## Searching crystals of space group I-42m for a chosen minimum direct gap

We have 9 crystals of space group I-42m. We want one with a minimum direct gap of 2.477 eV, give or take 0.100 eV. Each candidate is calculated separately with r2SCAN in the unnamed plane-wave code.

Before we start, let us look at what is known. Earlier calculations provide the mean nearest-neighbour distance of each candidate. The table lists them.

| candidate | mean nearest-neighbour distance (Å) |
|---|---|
| AlAgHg2Te4 | 2.711 |
| K3NbO8 | 1.831 |
| MgBe3O4 | 1.694 |
| Mg2GaCuSe4 | 2.465 |
| MgCu2SnS4 | 2.343 |
| Zr3HfS8 | 2.506 |
| KTi2BiO6 | 2.080 |
| Be2AlCuS4 | 2.168 |
| CdAg2SnSe4 | 2.598 |

Earlier results for crystals of space group I-42m show a trend. Those with a larger mean nearest-neighbour distance mostly have a smaller minimum direct gap. We use this to guide our choice.

1. The search starts at AlAgHg2Te4. There the minimum direct gap is 0.508 eV.
2. This result is too low. So we pick a crystal with a smaller mean nearest-neighbour distance. We choose MgCu2SnS4, whose mean nearest-neighbour distance is 2.343 Å. It gives 0.619 eV.
3. The target is higher than this. We move to a crystal with a smaller mean nearest-neighbour distance. That is KTi2BiO6, at 2.080 Å. The result is 2.499 eV.

This crystal fits. The search is over.